Which of 13 crystals that contain phosphorus has a Debye temperature of 319 K (tolerance 10 K)? Candidates are evaluated sequentially with MACE-MPA-0 in MACE. The mean nearest-neighbour distance of the candidates, known from previous calculations, is listed below.

```
candidate               mean nearest-neighbour distance (Å)
B6As2PN3 (P31m)                                        1.71
Sr2ZrHfP4 (P-1)                                        2.75
AlGaIn2P4 (P-42m)                                      2.45
Sr4Pd8BiSbAs4P2 (I4mm)                                 2.70
SrCo2AsP (Pmmn)                                        2.43
Al2GaAsP2 (Cm)                                         2.39
GaIn2AsP2 (Cm)                                         2.51
MnWAsP (P3m1)                                          2.36
Ga4AsP3 (P-43m)                                        2.40
In2PO5 (P-1)                                           1.78
Al6As3P2N (P31m)                                       2.22
Ga5AsP3N (R3m)                                         2.27
RuAsP (Pmn2_1)                                         2.36
```

For crystals that contain phosphorus, a lower Debye temperature is mostly found together with a larger mean nearest-neighbour distance, according to earlier results. Candidates are chosen accordingly.

Initial candidate: In2PO5, with 407 K.

The next candidate, Ga5AsP3N, has a larger mean nearest-neighbour distance of 2.27 Å, chosen because the last result was too high. Its result is 340 K.

Linear estimate: mean nearest-neighbour distance of about 2.42 Å. Among the remaining candidates, SrCo2AsP (2.43 Å) is nearest and yields 319 K.

As this result lies within tolerance of the target value, this crystal is the one sought.